**Search for the biaxial strain in the (11-20) plane that yields a target volume per atom in NbB2 (P6/mmm)**

For NbB2 (P6/mmm), the biaxial strain in the (11-20) plane yielding a volume per atom of 9.60 Å³ to within 0.03 Å³ is sought. PBE calculations with VASP are used for this purpose. The accessible settings were limited to -1, 0, +1 and +2 %, and no intermediate values were considered.

At 0 %, a value of 9.37 Å³ is obtained. +2 % was tried next, because the value so far was too low and stretching a crystal usually gives it more volume. It gave 9.66 Å³. With the target enclosed by the results at 0 % and +2 %, the next calculation is made at +1 %, between the two, and gives 9.51 Å³. No setting meets the tolerance. The neighbouring settings +1 % and +2 % give results either side of the target of 9.60 Å³, but neither lies close enough. The nearer is +2 %, with 9.66 Å³, and a straight line between the two results reaches 9.60 Å³ at about +1.6 %.